Using PBEsol in Quantum ESPRESSO 7.5, we look for the biaxial strain in the (001) plane that brings the Poisson's ratio of GaP (zinc blende) to 0.234, within 0.001. Only the settings -1, -0.5, 0, +0.5 and +1 % are available for runs.

At 0 %, the first value obtained is 0.242. That is too high, and a single run does not show which way to go, so a second run is made at −1 %. It gives 0.251.

From a straight line through the last two runs, the target should lie near +0.89 %. A run at +1 %, the nearest setting on offer, gives 0.234. The result lies within the tolerance, which ends the search after three runs.